Setting the mean nearest-neighbour distance of GaP (zinc blende) by means of share of P replaced by Sb

This section looks for the share of P replaced by Sb that gives GaP (zinc blende) a mean nearest-neighbour distance of 2.416 Å, within 0.020 Å. All runs use r2SCAN+D3(BJ)-ATM in the unnamed plane-wave code. Calculations are available only at 0, 12.5, 50, 87.5 and 100 %.

The starting point is 12.5 %. There the value is 2.370 Å. The result is too low. A single run cannot show the direction. The next run is at 0 %, and it gives 2.352 Å. A straight line through the last two runs reaches the target at about 44 %. The nearest available setting is 50 %. It gives 2.457 Å. The search ends without a match. The results for the adjacent settings 12.5 % and 50 % bracket the target of 2.416 Å. Both miss the tolerance. The nearer result is 2.457 Å, from 50 %. A straight line between them crosses the target at about 32 %.